# Finding the biaxial strain in the (001) plane that gives WMoSi2Ge2 (Cm) the right mean nearest-neighbour distance

To settle which biaxial strain in the (001) plane yields a mean nearest-neighbour distance of 2.622 Å for WMoSi2Ge2 (Cm), within 0.002 Å, a series of PET-OMat-S calculations was run in UPET. Because runs can only be performed at -2, -1, 0, +1 and +2 %, the question comes down to choosing among these settings.

At 0 %, the opening run comes out at 2.633 Å. So far the result is too high. Physics offers a guide here: stretching a crystal usually moves its atoms apart. Following that hint, the next run uses -2 % and yields 2.605 Å. On a linear estimate, the target lies at about -0.8 %. The nearest setting that can be used is -1 %, and it gives 2.622 Å. This is within the tolerance of the target value, so no further runs are needed.